# Searching among films that contain tin for a crystal with a chosen electron affinity

Which of 12 films that contain tin has an electron affinity of 5.586 eV, to within 0.080 eV? The electron affinity is calculated for one candidate after another with LDA in VASP.

Each candidate's mean nearest-neighbour distance, taken from earlier calculations, appears in the following table.

```json
[
  {"candidate": "MgSnSeS(11-20)", "crystal structure": "R3m", "film": "7.8 Å", "mean nearest-neighbour distance (Å)": 2.5132},
  {"candidate": "ZnSnP2(110)", "crystal structure": "I-42d", "film": "7.9 Å", "mean nearest-neighbour distance (Å)": 2.3551},
  {"candidate": "Hf3Sn2O10(100)", "crystal structure": "–", "film": "9 Å, Sn at the surface", "mean nearest-neighbour distance (Å)": 2.0625},
  {"candidate": "MgSn2Br6(10-10)", "crystal structure": "P-31m", "film": "18.2 Å", "mean nearest-neighbour distance (Å)": 2.6946},
  {"candidate": "Ba2SnO4(001)", "crystal structure": "–", "film": "13 Å, Ba at the surface", "mean nearest-neighbour distance (Å)": 2.2390},
  {"candidate": "ZrHfNi2Sn2(11-20)", "crystal structure": "R3m", "film": "4.2 Å", "mean nearest-neighbour distance (Å)": 2.4378},
  {"candidate": "SnO2(100)", "crystal structure": "I4_1/amd", "film": "8.0 Å", "mean nearest-neighbour distance (Å)": 1.9980},
  {"candidate": "GeSn2C(11-20)", "crystal structure": "R3m", "film": "5.8 Å", "mean nearest-neighbour distance (Å)": 2.1722},
  {"candidate": "SnSeS(110)", "crystal structure": "I4_1md", "film": "7.9 Å", "mean nearest-neighbour distance (Å)": 2.5501},
  {"candidate": "CdSnO3(0001)", "crystal structure": "–", "film": "15 Å, Cd at the surface", "mean nearest-neighbour distance (Å)": 2.0703},
  {"candidate": "HfSnO4(100)", "crystal structure": "Cmmm", "film": "13.4 Å", "mean nearest-neighbour distance (Å)": 2.0088},
  {"candidate": "SnPbTe2(11-20)", "crystal structure": "R-3m", "film": "8.9 Å", "mean nearest-neighbour distance (Å)": 2.9619}
]
```

For films that contain tin, earlier results indicate that electron affinity mostly falls where mean nearest-neighbour distance is larger. The search uses this to pick candidates.

Starting with SnSeS(110), the calculation gives 5.316 eV.

Too low. Next is MgSnSeS(11-20), whose mean nearest-neighbour distance of 2.5132 Å is smaller, with a result of 3.678 eV.

Against the rule of thumb, MgSnSeS(11-20) lands further from the target, which shows that mean nearest-neighbour distance alone does not decide. The search continues. Since the result is too low, Hf3Sn2O10(100) is chosen next for its smaller mean nearest-neighbour distance of 2.0625 Å, and it gives 5.214 eV.

Since the result is too low, SnO2(100) is chosen next for its smaller mean nearest-neighbour distance of 1.9980 Å, and it gives 5.583 eV.

This crystal is the one that was looked for, and the search ends here.